At which biaxial strain in the (110) plane does AlB3N4 (P-4m2) reach a strain normal to the plane of 0.870 %, within 0.200 %? Runs with SCAN in VASP 6.6.1 answer this. We can compute at -3, -1.5, +1.5 and +3 %, and at no setting in between.

The first calculation, at +3 %, returns -1.963 %. Current result: too low. Because a crystal that is stretched in a plane usually gets thinner across it, +1.5 % is the setting to try next. The run gives -0.970 %. The last two runs put the target at about -1.3 % on a straight line. The closest setting, -1.5 %, gives 0.950 %. This is within tolerance of the target, so the search ends.

All runs described above are listed below in the order they were made.

| strain (%) | normal strain (%) |
|---|---|
| 3 | -1.963 |
| 1.5 | -0.970 |
| -1.5 | 0.950 |